Calculations with PET-OMat-S in UPET are run on 11 crystals of the NiAs type in turn. The aim is a lattice parameter a of 4.058 Å. The tolerance is 0.030 Å. Each candidate's mean atomic mass is available before the search starts. The values are as follows.

```
candidate  mean atomic mass (u)
AlP                       28.98
ScTe                      86.28
PdBi                     157.70
NbTe                     110.25
GdN                       85.63
ScS                       38.51
TiAs                      61.39
ZrSi                      59.65
TiSb                      84.81
NbCu                      78.23
ScSe                      61.96
```

Earlier results for crystals of the NiAs type show that those with a higher mean atomic mass mostly have a larger lattice parameter a. This guides the choice of candidates.

1. The search begins with NbTe, which gives a lattice parameter a of 4.542 Å.
2. This result is too high. The next candidate therefore has a lower mean atomic mass. It is TiAs, with a mean atomic mass of 61.39 u. Its result is 3.645 Å.
3. A straight line through the last two results puts the target at a mean atomic mass of about 83.89 u. Among the remaining candidates, TiSb comes nearest, at 84.81 u. It gives 4.125 Å.
4. A linear estimate from the last two results points to a mean atomic mass of about 81.54 u. The closest remaining candidate is NbCu, with 78.23 u. Its result is 4.057 Å.

The sought crystal has been found. No further candidates are checked.